# Finding the pressure that gives Tl2Ge2Br3Cl3 (P-4m2) the wanted mean nearest-neighbour distance

To find out at which pressure the mean nearest-neighbour distance of Tl2Ge2Br3Cl3 (P-4m2) equals 2.7918 Å within 0.0020 Å, a series of PBEsol runs was made in VASP 6.6.1. The available runs cover 0, 0.5, 1 and 1.5 GPa, and nothing in between or beyond.

We start at 0 GPa, which gives 2.8201 Å. The value so far is too high. Since pressure usually brings the atoms closer together, the next setting to try is 0.5 GPa, which gives 2.8058 Å. A linear estimate from the last two runs points to about 0.99 GPa. We use 1 GPa, the closest setting available, and get 2.7926 Å. That result is within the tolerance, which ends the search.